Calculations with PBEsol, performed in VASP 6.6.1, are used to determine the strain along [100] under uniaxial stress at which the minimum direct gap of AlInP2 (P-4m2) equals 1.47 eV to within 0.01 eV. Calculations are available only at the following settings: -3.6, -2.4, -1.2 and 0 %.

The first run, at 0 %, gives 1.66 eV.
The first run used the extreme setting, and the value it gave is too high. Only settings on one side of the range remain, so -1.2 % is tried next. It gives 1.61 eV.
According to a linear estimate based on the last two runs, the target should be met at about -4.6 %. At -3.6 %, the nearest setting that can be used, the result is 1.47 eV.
This agrees with the target of 1.47 eV within the tolerance, and the search ends after three runs.